Among 12 films that contain tantalum, we look for one with a density of states near the Fermi level of 0.52 states/eV per atom within 0.01 states/eV per atom. PBEsol calculations in Quantum ESPRESSO handle one candidate after the other.

Each candidate already has a mean nearest-neighbour distance from earlier calculations. The table collects these values.

\begin{tabular}{lrrr}
\hline
candidate & crystal structure & film & mean nearest-neighbour distance (Å) \\
\hline
TaNbAsP(010) & Imm2 & 10.2 Å & 2.512 \\
Ta2W3(010) & Fmmm & 6.8 Å & 2.717 \\
TaW2C3(11-20) & P-6m2 & 8.8 Å & 2.117 \\
TaWSi4(010) & Cmmm & 15.9 Å & 2.575 \\
TaNbB2(010) & Amm2 & 6.5 Å & 2.063 \\
TiTaRu2(100) & Pmma & 8.8 Å & 2.591 \\
TaNbC2(100) & C2/m & 17.8 Å & 2.174 \\
ScTaPt2(010) & Amm2 & 7.3 Å & 2.646 \\
TaP(11-20) & WC type & 6.6 Å & 2.458 \\
TiTaSi2Ge2(100) & C2 & 8.5 Å & 2.583 \\
Ta2AsP(100) & Imm2 & 10.1 Å & 2.488 \\
TaNbCN(11-20) & R3m & 7.8 Å & 2.092 \\
\hline
\end{tabular}

Among films that contain tantalum, a larger mean nearest-neighbour distance mostly goes with a higher density of states near the Fermi level, according to earlier results. The search uses this to pick candidates.

TaP(11-20) comes first and gives a density of states near the Fermi level of 0.55 states/eV per atom.

The result exceeds the target. We pick TaW2C3(11-20), with a smaller mean nearest-neighbour distance of 2.117 Å, and obtain 0.52 states/eV per atom.

This is the crystal the search looks for, so the search stops.